Tuning the mean nearest-neighbour distance of YFe2 (P6_3/mmc) by varying the biaxial strain in the (0001) plane

The task is to find the biaxial strain in the (0001) plane at which YFe2 (P6_3/mmc) has a mean nearest-neighbour distance of 2.6403 Å, within 0.0007 Å. The calculations are carried out with PBEsol in GPAW. Calculations are possible at 0, +0.75, +1.5 and +2.25 %, but not at any setting in between.

Starting at 0 %, we obtain 2.6544 Å.

At the extreme setting the value is too high. With no setting further out to try, the search has to continue on the opposite side, and +1.5 % is the next candidate. Its result is 2.6454 Å.

From a straight line through the two most recent points, the target lies near +2.35 %. At +2.25 %, the nearest available setting, the result is 2.6399 Å.

The target of 2.6403 Å is met within the tolerance, and the search ends here.